We want the transverse strain of GeO2 (rutile) at -0.6 %, within 0.1 %. Calculations with MACE-MPA-0 in MACE tell us which strain along [100] under uniaxial stress achieves this. We treat the settings as a discrete list: -2, -1, +1 and +2 %. A run at any value outside this list is not possible.

A first calculation at +1 % gives -0.3 %.

So far the result is too high. We know that a crystal that is stretched in one direction usually shrinks across it. This points us to +2 %, and the run there gives -0.6 %. This result meets the target within the tolerance, and the search ends.